This search determines which of 12 crystals that contain hafnium reaches a maximum zone-centre phonon frequency without LO shift of 231 cm⁻¹ within 20 cm⁻¹. The maximum zone-centre phonon frequency without LO shift is obtained with LDA in GPAW 26.7.0, for one candidate per run. Values of volume per atom for all candidates are available from earlier calculations and are given in the table.

```json
[
  {"candidate": "ZrHfB2", "structure": "P4/mmm", "volume per atom (Å³)": 13.735},
  {"candidate": "HfAg3C", "structure": "Pm-3m", "volume per atom (Å³)": 15.322},
  {"candidate": "HfTiO4", "structure": "I-4m2", "volume per atom (Å³)": 12.335},
  {"candidate": "HfCo2", "structure": "cubic Laves", "volume per atom (Å³)": 12.587},
  {"candidate": "HfZn", "structure": "CsCl type", "volume per atom (Å³)": 16.699},
  {"candidate": "MgHfO3", "structure": "P4mm", "volume per atom (Å³)": 13.173},
  {"candidate": "HfTiGe2", "structure": "Amm2", "volume per atom (Å³)": 16.452},
  {"candidate": "HfPt2Sn", "structure": "Heusler", "volume per atom (Å³)": 17.322},
  {"candidate": "HfSnO3", "structure": "cubic perovskite", "volume per atom (Å³)": 13.505},
  {"candidate": "HfAlPd2", "structure": "Heusler", "volume per atom (Å³)": 15.644},
  {"candidate": "HfSiC2", "structure": "P-4m2", "volume per atom (Å³)": 12.698},
  {"candidate": "HfSiC2", "structure": "P6_3mc", "volume per atom (Å³)": 12.699}
]
```

For crystals that contain hafnium, earlier results indicate that volume per atom and maximum zone-centre phonon frequency without LO shift mostly move in opposite directions: a larger volume per atom goes with a lower maximum zone-centre phonon frequency without LO shift. This relation is used to select candidates.

Candidate 1: HfZn. Calculated maximum zone-centre phonon frequency without LO shift: 170 cm⁻¹.

To raise the result, HfAlPd2 is chosen, whose volume per atom is smaller (15.644 Å³). Its value is 243 cm⁻¹.

This crystal is the one sought, and the search ends.